At which biaxial strain in its plane does the density of states near the Fermi level of NbMoSe4 (single layer) come to 0.617 states/eV per atom, within 0.005 states/eV per atom? This is determined by calculations with r2SCAN in GPAW. The geometries were taken from a previous relaxation with PBEsol. No settings other than -1.6, -0.8, 0, +0.8 and +1.6 % can be run.

The initial calculation is made at +0.8 % and returns 0.554 states/eV per atom. The value falls short of the target. To establish which way to go, a run at +1.6 % follows. It gives 0.530 states/eV per atom. The last two runs, joined by a straight line, point to roughly -1.30 %. Run at -1.6 %: 0.637 states/eV per atom. A straight line through the last two runs reaches the target at about -1.00 %. The nearest available setting, -0.8 %, gives 0.616 states/eV per atom. This is within tolerance of the target, and the search ends.

The runs described above are listed below in the order in which they were carried out.

| strain (%) | DOS within 0.2 eV of the Fermi level (states/eV per atom) |
|---|---|
| 0.8 | 0.554 |
| 1.6 | 0.530 |
| -1.6 | 0.637 |
| -0.8 | 0.616 |